The task is to find a crystal with a minimum direct gap of 1.065 eV, within 0.100 eV, among 12 crystals that contain aluminium. Calculations run one by one with PBEsol in VASP.

The table lists the mean atomic mass of all candidates, known beforehand.

| candidate | mean atomic mass (u) |
|---|---|
| YSc4Al2N7 (Cm) | 30.05 |
| Al2SiSnO6 (R3) | 29.68 |
| YAl3O6 (R3) | 26.58 |
| Al2GeSnO6 (R3) | 34.13 |
| YAlS3 (Imma) | 42.41 |
| Al2GaInAs3P (Amm2) | 61.78 |
| Y3Al5N8 (Cm) | 32.11 |
| TaAlPb2O6 (P4/mmm) | 71.83 |
| LaAlO3 (Imma) | 42.78 |
| AlGa3SbP3 (R3m) | 56.35 |
| Al2In5N7 (C2) | 51.87 |
| CaAl2S4 (I-4) | 31.75 |

For crystals that contain aluminium, earlier results link mean atomic mass and minimum direct gap. A higher mean atomic mass mostly means a smaller minimum direct gap. The next candidate is chosen on that basis. The first candidate is Al2GaInAs3P. Its minimum direct gap comes out as 0.483 eV. The result is below the target. AlGa3SbP3 has a lower mean atomic mass (56.35 u) and is tried next. It gives 0.426 eV. Unexpected: AlGa3SbP3 ends up further from the target. The mean atomic mass is not the whole story. The search continues. To bring the value up, the next candidate should have a lower mean atomic mass. The choice is Al2In5N7, at 51.87 u, which gives 0.543 eV. The two latest results on a straight line point to a mean atomic mass near 31.88 u. Of the remaining crystals, CaAl2S4 is closest, with 31.75 u. It gives 3.853 eV. That is too high. Next comes a crystal with a higher mean atomic mass: YAlS3, at 42.41 u. It gives 1.162 eV. This crystal fits. The search is complete after five runs.